Screening crystals of space group R3m that contain arsenic for a target mean nearest-neighbour distance

This brief records a search among 14 crystals of space group R3m that contain arsenic for a mean nearest-neighbour distance of 2.343 Å (tolerance 0.020 Å). Each candidate is calculated in turn with SevenNet at the SevenNet-l3i5 level. The candidates and their mean atomic mass, which is already known, are given below.

| candidate | mean atomic mass (u) |
|---|---|
| Ga5Sb4As | 91.1 |
| GaInAsN | 68.4 |
| Ga5AsP4 | 54.7 |
| In4BiAsP2 | 100.6 |
| Ga7As5N2 | 63.6 |
| Al3InAs4 | 61.9 |
| Al4GaAs5 | 55.2 |
| AlIn4As5 | 86.1 |
| ZnSnAs2 | 83.5 |
| AlIn3AsP3 | 67.4 |
| MnFeAs2O6 | 35.7 |
| Al3BAs4 | 48.9 |
| Ga2In2SbAs3 | 89.5 |
| Mg2Sn2As3 | 73.0 |

For crystals of space group R3m that contain arsenic, previous results indicate that the mean nearest-neighbour distance is mostly larger where the mean atomic mass is higher. The choice of candidates is guided accordingly.

Calculation begins with AlIn3AsP3, which gives 2.537 Å. The value lies above the target. Moving to a lower mean atomic mass, the next choice is Ga5AsP4 (mean atomic mass: 54.7 u), with the result 2.389 Å. A linear estimate places the target at a mean atomic mass of about 50.8 u. The closest remaining choice, Al3BAs4 with 48.9 u, returns 2.351 Å. With this result inside the tolerance, the crystal is identified and the search stops.